Among 10 sheets that contain germanium, which one has an interlayer binding energy of 0.1947 J/m², within 0.0060 J/m²? To answer this, we calculate the interlayer binding energy with rev-vdW-DF2 in VASP, one candidate after another.

We begin with known results. Earlier calculations provide the layer spacing of each candidate, as listed below.

```
candidate	form	layer spacing (Å)
ScGe2SbSe5	parallel, Se over Sb	16.1550
GeSb2S4	turned 180°, S over Sb	12.7794
GeBiSbS4	parallel, S over S	13.5757
GeSe	turned 180°, Ge over a hollow	4.5080
Ge2Sb2S5	turned 180°, S over S	16.4012
GeSb2Se4	turned 180°, Se over Ge	13.2957
GeBiSbTe4	turned 180°, Te over Te	15.1987
GeC	turned 180°, C over Ge	3.5452
GeSb2Te4	turned 180°, Te over Te	15.0558
GeSb2Te3S	parallel, Te over Te	14.5208
```

The choice is guided by a trend. For sheets that contain germanium, those with a larger layer spacing mostly show a lower interlayer binding energy.

The search starts with Ge2Sb2S5, which gives 0.1823 J/m². Too low. We move to a smaller layer spacing and select GeBiSbTe4, with 15.1987 Å. There the value is 0.1865 J/m². A straight line through the last two results puts the target at a layer spacing of about 12.8510 Å. Of the remaining candidates, GeSb2S4 comes nearest, at 12.7794 Å. It gives 0.3259 J/m². A straight line through the two latest results suggests a layer spacing of about 15.0564 Å. Since GeSb2Te4 lies nearest, at 15.0558 Å, it is calculated next. The value is 0.1909 J/m². With this result the target is met. The search ends here.